This section searches 11 crystals of space group P-6m2 for a volume per atom of 12.0 Å³ within 0.5 Å³. Each candidate is calculated in turn with PET-OMat-S in UPET. The table below lists the known mean atomic mass of every candidate.

| candidate | mean atomic mass (u) |
|---|---|
| Sr2Zn5Cd5 | 89 |
| Mg2TeSe | 64 |
| Y8Bi3SbS6 | 92 |
| Cr4GaInC2 | 52 |
| BaScSiH | 53 |
| SiGe3 | 61 |
| InCuSn2 | 104 |
| MgSnN2 | 43 |
| Ru4SiGe | 84 |
| ZrHfAl3C4 | 44 |
| Sc2Ni2N3Cl3 | 36 |

Among crystals of space group P-6m2, a higher mean atomic mass mostly goes with a larger volume per atom, according to earlier results. The search uses this to pick the next candidate.

We calculate Sr2Zn5Cd5 first and obtain 22.7 Å³. This is too high, so we turn to a crystal with a lower mean atomic mass: ZrHfAl3C4, with 44 u, which gives 12.0 Å³. The result matches the target within the tolerance, which identifies this crystal as the one sought.